For Mg2Zn2SeS3 (Amm2), the biaxial strain in the (100) plane is to be found at which the band gap equals 1.864 eV within 0.020 eV. To this end, a series of calculations is performed in GPAW with PBE. Runs were possible at -2, -1, 0, +1 and +2 % only, and the discussion below is confined to these settings.

At 0 %, the initial calculation yields a value of 2.100 eV. As the value exceeds the target and the direction of change is not yet known, a second run is carried out at −2 %. It gives 2.213 eV. Because the direction of the last step was wrong, the following run is placed at +2 %, on the other side, and yields 1.855 eV. The deviation from the target is within the tolerance. The search is accordingly complete after three runs. Interpolation between the calculated points indicates that exactly 1.864 eV would correspond to a setting of about +1.93 %.